## GaB2PN2 (P3m1): pressure required for a given change in volume per atom

Calculations with PBEsol in VASP were used to find at which pressure the change in volume per atom of GaB2PN2 (P3m1) came to -4.986 %, within 0.200 %. The runs were restricted to the following settings: 4, 8, 12 and 16 GPa.

The run at 16 GPa came first and gave -6.511 %. At the outermost setting, the first run had returned a value below the target. The search continued on the one remaining side with 8 GPa, which gave -3.517 %. The straight line through the two most recent results crossed the target near 11.9 GPa. At 12 GPa, the nearest available setting, the result was -5.067 %. The target of -4.986 % was thereby met within the tolerance, and the search ended after three runs.